Suppose we need the lattice parameter c of Zr4HfTiN6 (Cm) to be 7.90 Å, within 0.02 Å. We find the share of N replaced by Se that achieves this by calculating with PBE in the unnamed code at one setting after another. The available settings are 0, 5.56, 8.33 and 16.67 %. Any answer therefore has to be one of these values.

To start, we try 8.33 %, which gives 7.84 Å. We are below the target. To learn which way to go, we need a second run, and at 0 % it gives 7.70 Å. The last step went the wrong way, so we try 16.67 %, on the other side. It gives 7.95 Å. No available setting gives a result within the tolerance. The neighbouring settings 8.33 % and 16.67 % bracket the target of 7.90 Å, yet both miss it. Of the two, 16.67 % comes closest, at 7.95 Å. Interpolating linearly between them, we would expect the target near 12.9 %.